Strain along [1-100] under uniaxial stress as a handle on the minimum direct gap of Mo2SeS3 (P3m1)

At which strain along [1-100] under uniaxial stress does the minimum direct gap of Mo2SeS3 (P3m1) come to 1.10 eV, within 0.01 eV? Calculations with rev-vdW-DF2 in CP2K 2026.2 answer this. Runs can only be set up at the following settings: -3, -1.5, 0, +1.5 and +3 %.

We start at -3 % and obtain 1.36 eV. Since the starting setting was an extreme one and its result came out too high, the search can only move in one direction. Trying 0 % gives 1.24 eV. Drawing a straight line through the last two results gives an estimate of about +3.5 %. We run at +3 %, the nearest available setting, and get 1.10 eV. That is close enough to 1.10 eV to lie within the tolerance, so the search stops after three runs.